**A target effective electron mass among sheets that contain selenium**

This section looks for a crystal among 10 sheets that contain selenium whose effective electron mass is 0.492 mₑ, within 0.020 mₑ. Candidates are calculated one after another with PBE+D3(BJ) in GPAW. Each candidate's band gap comes from earlier calculations and is shown in the following table.

```
candidate            form  band gap (eV)
Mo2SeS3      single layer          1.687
Mo2TeSe2S    single layer          1.372
YInSe2S      single layer          1.603
In3TeSeS     single layer          1.551
ScInSe3      single layer          0.814
Sn2SeS3      single layer          1.090
ScSb3Te4Se2      2 layers          0.301
In8Se5S3         2 layers          1.192
GeAsSe           2 layers          1.648
InSbSe3      single layer          0.737
```

Earlier results for sheets that contain selenium show that those with a larger band gap mostly have a larger effective electron mass. This guides the choice of candidates. The first candidate is YInSe2S, and its effective electron mass comes out as 0.470 mₑ. Too low. The search turns to GeAsSe, whose band gap of 1.648 eV is larger, and finds 0.484 mₑ. This is the crystal that was looked for, so the search ends here.